Candidates come from a set of 16 crystals of space group F-43m, and PET-OMAD-S calculations in UPET give the mean nearest-neighbour distance of each in turn until one reaches 1.92 Å, within 0.04 Å.

For all candidates, the mean atomic mass is available beforehand, as listed below.

<table>
<tr><th>candidate</th><th>mean atomic mass (u)</th></tr>
<tr><td>CsNaYTlCl6</td><td>66.2</td></tr>
<tr><td>NaLiSiH6</td><td>7.1</td></tr>
<tr><td>NiCuPdSn</td><td>86.8</td></tr>
<tr><td>HfNi4Sn</td><td>88.7</td></tr>
<tr><td>Na2LiPb</td><td>65.0</td></tr>
<tr><td>ZnGa4CdO8</td><td>41.8</td></tr>
<tr><td>Li2AgSb</td><td>60.9</td></tr>
<tr><td>ZrSi4GeN8</td><td>27.7</td></tr>
<tr><td>GeSn14C</td><td>109.2</td></tr>
<tr><td>Li2PdSb</td><td>60.5</td></tr>
<tr><td>CsTlSnCl6</td><td>74.3</td></tr>
<tr><td>Au8S</td><td>178.6</td></tr>
<tr><td>BaSrNbAlO6</td><td>44.1</td></tr>
<tr><td>CsRbW4N12</td><td>62.3</td></tr>
<tr><td>LiGaAuPt</td><td>117.2</td></tr>
<tr><td>RbNaTiF6</td><td>30.0</td></tr>
</table>

For crystals of space group F-43m, earlier results indicate that the mean atomic mass and the mean nearest-neighbour distance mostly rise together. The search therefore picks candidates by their mean atomic mass.

A calculation on CsTlSnCl6 opens the search and returns 2.70 Å. The result lies above the target. We move to a lower mean atomic mass and take NaLiSiH6 (7.1 u), which yields 1.74 Å. A linear estimate from the last two results points to a mean atomic mass near 19.7 u. The closest remaining candidate is ZrSi4GeN8, at 27.7 u, and it yields 1.90 Å. This crystal matches the target of 1.92 Å, so no further candidate is needed.